**A target formation energy among crystals of three elements**

We look for a crystal with a formation energy of -3.2291 eV/atom, give or take 0.1000 eV/atom, among 11 crystals of three elements. Each candidate is calculated in turn with MACE-MPA-0 in MACE 0.3.16.

Earlier calculations provide the mean nearest-neighbour distance of every candidate, as summarized in the following table.

| candidate | structure | mean nearest-neighbour distance (Å) |
|---|---|---|
| HgPbS2 | R3m | 2.6567 |
| TiAlAg2 | P4/mmm | 2.7958 |
| FeCoSn2 | P2/m | 2.6219 |
| SnPb4Se5 | I4/mmm | 3.0734 |
| Ti5NbN6 | P-3m1 | 2.1217 |
| TaNb4P5 | C2/m | 2.4734 |
| GdPd3B | Pm-3m | 2.3449 |
| Al5GaN6 | P31m | 1.9084 |
| Zr3TiO8 | I4/mmm | 2.1707 |
| LaTaO4 | Cmc2_1 | 2.0410 |
| Hf2Al2O7 | C2/m | 1.8176 |

In crystals of three elements, as earlier results show, the formation energy is mostly higher when the mean nearest-neighbour distance is larger. This served as our guide in the search. First we calculate FeCoSn2 and obtain -0.0501 eV/atom. Too high, so we move to a smaller mean nearest-neighbour distance. The candidate Hf2Al2O7 has 1.8176 Å and gives -3.2616 eV/atom. This crystal therefore meets the requirement, which completes the search after two runs.